This search goes through 10 crystals of space group C2/m to find one with a formation energy of -0.59 eV/atom within 0.08 eV/atom. The calculations use PBE in VASP 6.6.1, one crystal at a time. The table below gives the mean nearest-neighbour distance of the candidates, as obtained in earlier calculations.

| candidate | mean nearest-neighbour distance (Å) |
|---|---|
| Cd2As2O7 | 1.815 |
| HfMo3N4 | 2.186 |
| Ga2In3Te3Se2 | 2.916 |
| MnPbTe2 | 3.009 |
| NaAu3S2 | 2.428 |
| Sr2TaGaO6 | 2.116 |
| TaAs2 | 2.625 |
| SnPbO3 | 2.161 |
| LaZrFe4Si4 | 2.397 |
| Mg5CuO6 | 2.091 |

For crystals of space group C2/m, previous results indicate that the formation energy is mostly higher where the mean nearest-neighbour distance is larger. This trend is used to choose candidates.

The search begins with NaAu3S2. Its calculated formation energy is -0.25 eV/atom. The result lies above the target. We therefore move to a smaller mean nearest-neighbour distance and calculate HfMo3N4 (2.186 Å), which yields -0.68 eV/atom. That is below the target, so we choose LaZrFe4Si4, whose mean nearest-neighbour distance of 2.397 Å is larger. It gives -0.60 eV/atom. This crystal therefore meets the requirement, which completes the search.